Searching among crystals of two elements for a target mean nearest-neighbour distance

To find the crystal among 8 crystals of two elements whose mean nearest-neighbour distance is 2.182 Å, within 0.020 Å, the candidates were calculated one by one with SIESTA at the vdW-DF-C09 level. The following table gives the mean atomic mass of each candidate, which was known before the search.

| candidate | structure | mean atomic mass (u) |
|---|---|---|
| GaS | P6_3mc | 51 |
| MoS2 | R3m | 53 |
| VAu3 | Cu3Au type | 160 |
| HgSe | zinc blende | 140 |
| SnS | Cmcm | 75 |
| ZrO2 | fluorite | 41 |
| CsO | Immm | 74 |
| VIr3 | Cu3Au type | 157 |

Since earlier results for crystals of two elements show that a higher mean atomic mass generally comes with a larger mean nearest-neighbour distance, this was used as a guide in the search.

1. I started with MoS2, and its mean nearest-neighbour distance comes out as 2.409 Å.
2. Since the result is too high, I chose a crystal with a lower mean atomic mass next, namely ZrO2 (41 u), and it gives 2.199 Å.

This meets the target of 2.182 Å within the tolerance, so the search ends with this crystal after two runs.